**Identifying a crystal with a prescribed transverse speed of sound among crystals that contain sulfur**

The goal was to identify which of 9 crystals that contain sulfur has a transverse speed of sound of 1.7 km/s to within 0.1 km/s. For this purpose, the transverse speed of sound was calculated with PBE in VASP 6.6.1, one candidate after another. As a guide to the search, the table below lists the mean atomic mass of each candidate, which is already known.

| candidate | structure | mean atomic mass (u) |
|---|---|---|
| Mg2CdHgTe3S | Pmm2 | 97 |
| Ca6Ge2SO | Fm-3m | 43 |
| Ti3PtS8 | R-3m | 50 |
| Ba2Se3S | P1 | 91 |
| Cd2HgTe2S | P3m1 | 119 |
| Al2CuAgS4 | I-4 | 44 |
| K2S | antifluorite | 37 |
| HgS | rock salt | 116 |
| SnPbTeS | P4/mmm | 121 |

Among crystals that contain sulfur, earlier results indicate that a higher mean atomic mass is mostly accompanied by a lower transverse speed of sound. This relation was used to select the next candidate.

The initial calculation, for K2S, gives 2.3 km/s. The value exceeds the target, and we therefore selected Ti3PtS8, whose mean atomic mass of 50 u is higher. Its calculation gives 2.5 km/s. Contrary to the rule of thumb, the result for Ti3PtS8 moved away from the target, indicating that the mean atomic mass is not the sole factor, and the search continued with the remaining candidates. As the value lies above the target, the search continued with Mg2CdHgTe3S, which has a higher mean atomic mass of 97 u and gives 1.7 km/s. The crystal thus meets the target of 1.7 km/s within the tolerance and is the one the search was aimed at.